Which share of Y replaced by Sc gives YNiBi (half-Heusler) a Young's modulus of 145.2 GPa, within 0.6 GPa? Each run is a PBEsol calculation in VASP. Calculations can be done at 0, 25, 50, 75 and 100 % only.

Initial setting 0 % gives 137.8 GPa.

With the first run at one end of the range and its value too low, there is only one direction left to search. 50 % comes next and yields 141.9 GPa.

On a straight line through the last two runs, the target falls at about 90 %. The run at 100 %, closest to that, gives 150.4 GPa.

A straight line through the last two runs reaches the target at about 69 %. Nearest available setting: 75 %, giving 145.6 GPa.

That lies close enough to the target of 145.2 GPa, and the search stops here after four runs.

The runs described so far, in the order they were made:

| share replaced (%) | Young's modulus (GPa) |
|---|---|
| 0 | 137.8 |
| 50 | 141.9 |
| 100 | 150.4 |
| 75 | 145.6 |